Search among crystals that contain sulfur for a wanted refractive index

We searched 11 crystals that contain sulfur for one with a refractive index of 2.59, within 0.04, calculating the refractive index of each candidate in turn with PBEsol in the unnamed code.

The band gap of each candidate was already known from earlier calculations and is listed below.

| candidate | structure | band gap (eV) |
|---|---|---|
| Mg3SeS2 | Cmcm | 3.007 |
| CaMg2ZnCd2S6 | Cm | 2.071 |
| Na4SeSO8 | F222 | 3.780 |
| CuCSN | R3m | 2.079 |
| SiS2 | C222_1 | 2.495 |
| GaInTeS2 | Cc | 1.599 |
| MgZn5Se2S4 | P3m1 | 1.599 |
| Na2LiTaSe3S | Cm | 2.707 |
| LiCSN | R3m | 4.296 |
| Mg4Te3S | Cm | 1.824 |
| Na3TaSe3S | R3m | 2.787 |

For crystals that contain sulfur, earlier results had shown that the band gap and the refractive index mostly moved in opposite directions, with a larger band gap giving a lower refractive index. We relied on this when choosing.

The first candidate was LiCSN, whose refractive index came out at 1.61. That was too low, so a crystal with a smaller band gap came next: CuCSN, whose band gap was 2.079 eV. It gave 2.25. The value fell short of the target, so the search turned to a crystal with a smaller band gap, GaInTeS2 at 1.599 eV. The result was 2.57. This was the crystal we had been looking for, and the search ended there.